Problem: which of 9 crystals that contain oxygen has a mean nearest-neighbour distance of 1.6123 Å, within 0.0200 Å? I calculate the mean nearest-neighbour distance with PET-OMAD-S+D3(BJ) in UPET, one candidate at a time.

For every candidate the mean atomic mass is known beforehand:

| candidate | mean atomic mass (u) |
|---|---|
| Ge3SnO8 (C2/m) | 38.7 |
| SnO2 (P4_2/mnm) | 50.2 |
| Y8Te3SO8 (P4/mmm) | 62.7 |
| Cu4SO (P-43m) | 50.4 |
| CrO3 (Ama2) | 25.0 |
| ZrTi2SnO8 (I-4) | 36.1 |
| Zn3CdSn2O8 (Pm) | 48.1 |
| Ba2LuTaO6 (Fm-3m) | 72.7 |
| SiO2 (P6_222) | 20.0 |

In earlier results for crystals that contain oxygen, the mean nearest-neighbour distance is mostly larger when the mean atomic mass is higher. This tells me which candidate to try. I begin with Ge3SnO8 and get a mean nearest-neighbour distance of 1.8993 Å. Too high. I move to a lower mean atomic mass and choose SiO2 (20.0 u), which gives 1.6138 Å. With this I have found the crystal for the target of 1.6123 Å after two runs.